Which of 12 crystals that contain indium has a mean nearest-neighbour distance of 2.743 Å, within 0.030 Å? The mean nearest-neighbour distance is calculated for one candidate at a time with MACE-MPA-0 in MACE.

Known values of mean atomic mass for the candidates:

\begin{tabular}{lr}
\hline
candidate & mean atomic mass (u) \\
\hline
InCu3O2 (Cmme) & 56.2 \\
YAlIn2N4 (I-4) & 50.2 \\
Al5InN6 (P2/m) & 27.8 \\
InNi2Sn (Heusler) & 87.7 \\
Al2In5Sb7 (R3m) & 105.7 \\
GaIn5N6 (P3m1) & 60.7 \\
GaInN2 (Pmn2\_1) & 53.1 \\
Sc2AlGaIn2N6 (Cm) & 41.7 \\
GaIn3O6 (R-3) & 51.0 \\
AlGaIn2As2P2 (Fmm2) & 67.3 \\
In7Sb4P3 (Imm2) & 98.8 \\
AlIn4As5 (I-4m2) & 86.1 \\
\hline
\end{tabular}

Among crystals that contain indium, those with a higher mean atomic mass mostly have a larger mean nearest-neighbour distance. The search uses this as a guide.

The search starts with YAlIn2N4. The result is 2.035 Å. The result is below the target. The next candidate should have a higher mean atomic mass. In7Sb4P3, at 98.8 u, gives 2.714 Å. This crystal is the match. The search took two runs.